We search 9 crystals that contain germanium for an estimated Vickers hardness of 9.42 GPa, within 0.10 GPa. Each candidate is calculated in turn with r2SCAN in the unnamed code.

Earlier calculations give the volume per atom of each candidate. The table lists these values.

```
candidate	structure	volume per atom (Å³)
SiGe7	Pmn2_1	22.407
Si9Ge2Sn	Fmm2	22.769
Ge7Sn	P-43m	24.320
Ge7Sn	Pmn2_1	24.324
SiGe	R-3m	21.388
Ge3N4	P6_3/m	12.328
Si7Ge8Sn	F-43m	22.162
Si5Ge6Sn	C2	22.380
Si13Ge	R3	20.324
```

For crystals that contain germanium, a larger volume per atom mostly goes with a lower estimated Vickers hardness. The search uses this trend to pick candidates.

The first candidate is Ge7Sn (Pmn2_1). Its estimated Vickers hardness comes out at 6.85 GPa.

This is too low. So a crystal with a smaller volume per atom is next: Si13Ge, with a volume per atom of 20.324 Å³. It gives 10.26 GPa.

The last two results suggest, on a straight line, a volume per atom of about 21.309 Å³. So SiGe comes next, with 21.388 Å³. It gives 9.46 GPa.

SiGe meets the target with 9.46 GPa. This took three runs.